A target longitudinal speed of sound among crystals of space group P2/m that contain copper

Target: a longitudinal speed of sound of 5.663 km/s, within 0.100 km/s, among 15 crystals of space group P2/m that contain copper. Candidates were calculated one by one with PET-OMat-S in UPET. From earlier calculations, the candidates have the following mean nearest-neighbour distances:

```json
[
  {"candidate": "CoCu2Ag", "mean nearest-neighbour distance (Å)": 2.6291},
  {"candidate": "Al2NiCu", "mean nearest-neighbour distance (Å)": 2.5525},
  {"candidate": "AlCu2Ag", "mean nearest-neighbour distance (Å)": 2.6694},
  {"candidate": "Fe2CoCu", "mean nearest-neighbour distance (Å)": 2.5173},
  {"candidate": "Zr3HfCu2", "mean nearest-neighbour distance (Å)": 2.8330},
  {"candidate": "Co4NiCu2Ru", "mean nearest-neighbour distance (Å)": 2.5170},
  {"candidate": "In6CoCu2Pd3", "mean nearest-neighbour distance (Å)": 2.6875},
  {"candidate": "Al5Cu2Ru3", "mean nearest-neighbour distance (Å)": 2.5662},
  {"candidate": "InCuAu2Sn4", "mean nearest-neighbour distance (Å)": 2.7409},
  {"candidate": "NiCu2Ag", "mean nearest-neighbour distance (Å)": 2.6235},
  {"candidate": "Al5Ni2CuRu2", "mean nearest-neighbour distance (Å)": 2.5334},
  {"candidate": "Co4NiCu2Ir", "mean nearest-neighbour distance (Å)": 2.5167},
  {"candidate": "Co2CuAg3", "mean nearest-neighbour distance (Å)": 2.5975},
  {"candidate": "AlCo3Cu", "mean nearest-neighbour distance (Å)": 2.4598},
  {"candidate": "Co5Cu", "mean nearest-neighbour distance (Å)": 2.4592}
]
```

The choice is guided by earlier results for crystals of space group P2/m that contain copper: in these, a larger mean nearest-neighbour distance usually comes with a lower longitudinal speed of sound.

1. The search starts with CoCu2Ag, giving 4.574 km/s.
2. Since the value falls short, we chose Co4NiCu2Ir, with a smaller mean nearest-neighbour distance of 2.5167 Å, and obtained 5.249 km/s.
3. Below the target, hence a smaller mean nearest-neighbour distance: AlCo3Cu, with 2.4598 Å, gives 5.695 km/s.

This is the crystal sought, so the search ends here.